Biaxial strain in the (001) plane required for a target band gap in Ta2O5 (Pmmn)

Sought: the biaxial strain in the (001) plane that gives Ta2O5 (Pmmn) a band gap of 2.256 eV ± 0.010 eV. Method: PBE. Program: CP2K. Calculations are available only at -1.5, -1, -0.5 and 0 %.

The search begins at -1 % with a result of 2.347 eV.
This is too high. The direction of the dependence is not yet known, so a second run is made at -1.5 %. It gives 2.441 eV.
By a linear estimate from the two latest runs, the target lies at about -0.52 %. The run is made at -0.5 %, the nearest possible setting, and gives 2.259 eV.
This satisfies the tolerance for the target value 2.256 eV, and the search ends after three runs.